# Matching a wanted electron affinity among sheets that contain zirconium

Among 9 sheets that contain zirconium, I looked for an electron affinity of 5.06 eV to within 0.05 eV, calculating one candidate at a time with HSE06 in VASP. The atomic positions and cells had been relaxed with PBE+D3(BJ) before I ran these calculations.

I started from earlier calculations, which provide the band gap of every candidate, as listed below.

| candidate | form | band gap (eV) |
|---|---|---|
| ZrHf3Se8 | 2 layers | 1.0 |
| ZrBrN | single layer | 2.6 |
| ZrSe2 | 3 layers | 0.9 |
| ZrSn3Se8 | single layer | 0.9 |
| ZrGeTe4 | single layer | 1.3 |
| ZrHf2Se6 | 2 layers | 1.0 |
| ZrHfS4 | single layer | 1.9 |
| ZrSnS4 | 3 layers | 1.0 |
| ZrHf3Se4S4 | single layer | 1.4 |

For sheets that contain zirconium, earlier results show a clear tendency: a larger band gap mostly comes with a smaller electron affinity. I let this guide the choice. I began with ZrSnS4 and got 6.21 eV. The value is too high, so the next candidate has a larger band gap: ZrHfS4, at 1.9 eV, giving 5.03 eV. That meets the target of 5.06 eV, so this crystal is the one.